Goal: find the strain along [0001] under uniaxial stress at which the maximum zone-centre phonon frequency without LO shift of CrSi2 (P6_422) reaches 468 cm⁻¹, within 1 cm⁻¹. Calculations with PBEsol in VASP. Only -1.2, 0, +1.2 and +2.4 % are open for calculation.

Starting at 0 %: 483 cm⁻¹. Result too high, direction unknown. At +2.4 %: 468 cm⁻¹. That meets the target of 468 cm⁻¹ within tolerance. Search closed after two runs.